Using r2SCAN+rVV10 in VASP 6.6.1, I calculate the minimum direct gap of 10 crystals of space group P3m1 one by one until one comes to 0.203 eV, within 0.050 eV. Here is the formation energy of each candidate, as known from previous calculations.

```
candidate   formation energy (eV/atom)
HfPtS4                          -1.191
AlBBiAs                          0.146
ScGe2SbTe5                      -0.437
Hf4SeS7                         -1.845
ScGe2SbS5                       -0.789
ScGe2SbSe5                      -0.680
Mo2TeSe3                        -0.617
SnPI                            -0.166
SiGe3                            0.029
ZnPbTeSe                        -0.447
```

For crystals of space group P3m1, a higher formation energy has mostly gone with a smaller minimum direct gap in earlier results, and this guides my choice. I begin the search with HfPtS4 and obtain 1.734 eV. The result is above the target. I therefore choose AlBBiAs, with a higher formation energy of 0.146 eV/atom, and get 0.189 eV. This is the crystal I was looking for, so the search ends after two runs.